Which of 13 crystals that contain nickel has a maximum atomic spin moment of 3.93 μB, within 0.10 μB? We calculate the maximum atomic spin moment of one candidate at a time with PW91 in SIESTA. Before these calculations, PBE relaxes the crystal structures. From earlier calculations, the density of states near the Fermi level of each candidate is known. The values are as follows.

| candidate | DOS within 0.2 eV of the Fermi level (states/eV per atom) |
|---|---|
| FeCoNiPd (Pmmm) | 0.8 |
| Mn2NiAg (P4/mmm) | 0.6 |
| FeNi (WC type) | 0.8 |
| MnAlNiSn (F-43m) | 0.6 |
| Ni3Pd (Fm-3m) | 1.6 |
| MnInNiSn (F-43m) | 0.4 |
| Fe2Co3Ni3 (P-4m2) | 0.8 |
| FeCoNi (P3m1) | 1.2 |
| ZnFeNiAg (Pmm2) | 0.8 |
| Fe2Ni3Pd2Ru (Pmm2) | 0.9 |
| La2NiS4 (I4/mmm) | 0.7 |
| Ni3Pt (Cu3Au type) | 1.6 |
| MnCoNi2 (Pmmm) | 0.8 |

Earlier results for crystals that contain nickel show that those with a higher density of states near the Fermi level mostly have a smaller maximum atomic spin moment. This trend guides the choice of candidates.

First up is Ni3Pd, yielding 0.70 μB. The result falls short. The next candidate, Mn2NiAg, has a lower density of states near the Fermi level of 0.6 states/eV per atom and yields 3.89 μB. The result meets the target of 3.93 μB, so this crystal is the answer.